Our aim is a crystal with a shear modulus of 59.1 GPa, within 2.0 GPa, among 11 crystals that contain oxygen. We calculate candidates one after the other with PBEsol in VASP 6.6.1.

For each candidate, the formation energy is already known from earlier calculations:

| candidate | formation energy (eV/atom) |
|---|---|
| TiZnO3 (R-3) | -2.4899 |
| YAuO2 (R-3m) | -2.3046 |
| CaCdC2O6 (R-3) | -1.8906 |
| LiNbO3 (cubic perovskite) | -2.5150 |
| HfGeN2O (Cc) | -1.3591 |
| K2Na2Br2O (I4/mmm) | -1.4533 |
| HfZnO3 (R3c) | -2.7294 |
| Y2O3 (R-3c) | -3.6505 |
| YScAlInO6 (R3) | -2.9895 |
| SrCaNb2O6 (Fm-3m) | -2.9185 |
| CdGeO3 (R-3) | -1.5481 |

Among crystals that contain oxygen, a higher formation energy mostly goes with a lower shear modulus, according to earlier results. The search uses this to pick candidates.

The search begins with CdGeO3. Its shear modulus is 55.2 GPa.

We are below the target and move to a lower formation energy: CaCdC2O6, at -1.8906 eV/atom, yields 33.3 GPa.

The result for CaCdC2O6 moves away from the target, against the rule of thumb, so formation energy does not decide everything. We continue the search. To bring the value up, we take LiNbO3, a crystal with a lower formation energy of -2.5150 eV/atom. The result is 100.5 GPa.

The linear estimate through the last two points is a formation energy of -2.1303 eV/atom. The nearest candidate still open is YAuO2, with -2.3046 eV/atom. The result is 28.4 GPa.

A linear estimate from the last two results suggests a formation energy of roughly -2.3942 eV/atom. The closest remaining candidate is TiZnO3, with -2.4899 eV/atom, whose calculation yielded 59.7 GPa.

This is the crystal in question, and the search ends after five runs.